Among 13 crystals of space group P3m1 that contain tellurium, a crystal with a formation energy of −0.5317 eV/atom, within 0.0100 eV/atom, was sought by calculating the formation energy of one candidate after another with PET-MAD-S 1.6+D3(BJ) in UPET 0.3.1. The candidates and their mean nearest-neighbour distance, as known from earlier calculations, are set out below.

\begin{tabular}{lr}
\hline
candidate & mean nearest-neighbour distance (Å) \\
\hline
AsTeI & 2.8773 \\
Al4TeSe2S & 2.4656 \\
Ga4TeSe2S & 2.4552 \\
Ga7InTe3Se5 & 2.5133 \\
Ga3InTe4 & 2.6157 \\
Sn4Te3SeS4 & 2.7009 \\
Al4Te2SeS & 2.5159 \\
Mo4Te3Se5 & 2.5798 \\
Zn4Hg4Te5S3 & 2.5563 \\
In4TeSe2S & 2.6655 \\
Sb2Te2S & 2.9127 \\
Ga8Te2Se5S & 2.4634 \\
ZnCd2Te3 & 2.7231 \\
\hline
\end{tabular}

Among crystals of space group P3m1 that contain tellurium, a larger mean nearest-neighbour distance has in earlier results mostly gone with a higher formation energy, which served as a guide in choosing the next candidate. The search begins with In4TeSe2S, which gives −0.6177 eV/atom. The value being too low, the search turns to ZnCd2Te3, which has a larger mean nearest-neighbour distance (2.7231 Å). Its calculated value is −0.5339 eV/atom. Its result meets the target of −0.5317 eV/atom within the tolerance, which identifies it as the crystal sought.